# A target electron affinity among films with (11-20) faces

One candidate at a time, PBEsol+D3 runs in SIESTA look for a crystal among 11 films with (11-20) faces with an electron affinity of 3.2 eV, within 0.1 eV. Structures come from an earlier relaxation with PBEsol.

Earlier calculations give the band gap of each candidate:

| candidate | crystal structure | film | band gap (eV) |
|---|---|---|---|
| Be3Si3AsP5(11-20) | – | 11 Å, As at the surface | 0.16 |
| Al3Ga2Sb4As(11-20) | R3m | 8.6 Å | 0.71 |
| AlIn3P4(11-20) | P3m1 | 8.1 Å | 1.78 |
| K2SeBr2O5(11-20) | – | 12 Å, Se at the surface | 2.31 |
| Zn2CdSe2S(11-20) | P3m1 | 6.0 Å | 2.15 |
| Mg3ZnS4(11-20) | R-3m | 9.1 Å | 1.25 |
| Ga5As3P2(11-20) | R3m | 7.9 Å | 1.04 |
| GaSb(11-20) | wurtzite | 8.6 Å | 1.00 |
| Mg3P2(11-20) | P-3m1 | 12.4 Å | 0.97 |
| MgZnTe2(11-20) | R3m | 8.8 Å | 2.37 |
| KBrO3(11-20) | – | 12 Å, O at the surface | 3.88 |

Among films with (11-20) faces, those whose band gap is larger have mostly shown a smaller electron affinity in earlier results. The search uses this as a guide. First candidate: GaSb(11-20), with an electron affinity of 3.7 eV. This is too high. The next candidate should have a larger band gap. AlIn3P4(11-20), at 1.78 eV, gives 3.6 eV. To come down, the next choice is MgZnTe2(11-20), whose band gap of 2.37 eV is larger. It gives 3.2 eV. This crystal fits the target, so the search stops here.